I ask which of 14 crystals that contain chromium has a degree of spin polarisation near the Fermi level of 29 %, within 3 %, and calculate the degree of spin polarisation near the Fermi level for one candidate at a time with PBE in CP2K 2026.2. Before these calculations I relaxed the crystal structures with a different method, rev-vdW-DF2. Each candidate's mean atomic mass is given below. These values are known before the search starts.

| candidate | structure | mean atomic mass (u) |
|---|---|---|
| Cr2TeBr2O | Pmm2 | 68 |
| CrPtTe4 | P2/m | 126 |
| Cr2TeI2O | Pmm2 | 84 |
| NbCrSe2S2 | P2/m | 61 |
| MnCrCl6 | R3 | 40 |
| CrSbS3 | P3m1 | 54 |
| CrRuCl6 | R3 | 46 |
| TaCrTe4 | P-6m2 | 124 |
| Ti2CrSe4S2 | P3m1 | 59 |
| Cr2PtTe4Se2 | P3m1 | 107 |
| CrWTe4 | P-6m2 | 124 |
| Cr2GePbO6 | P4mm | 48 |
| NbCrSe4 | P2/m | 77 |
| Cr2TeCl2O | Pmm2 | 53 |

Among crystals that contain chromium, a higher mean atomic mass has mostly gone with a lower degree of spin polarisation near the Fermi level in earlier results. I let this guide which candidate to try. The first candidate is NbCrSe4, and its degree of spin polarisation near the Fermi level comes out as 13 %. That is too low, so I turn to a crystal with a lower mean atomic mass: NbCrSe2S2, whose mean atomic mass is 61 u. It gives 16 %. Too low. I therefore pick Cr2TeCl2O, whose mean atomic mass is lower at 53 u, and obtain 92 %. A straight line through the last two results puts the target at a mean atomic mass of about 60 u. Of the candidates left, Ti2CrSe4S2 comes nearest with 59 u, and it gives 41 %. After four runs, I have not found a suitable crystal. The results and the search rule place the mean atomic mass of the wanted crystal between 59 u and 61 u, and no candidate left untried lies in that interval. The nearest value I obtained was 41 %, for Ti2CrSe4S2.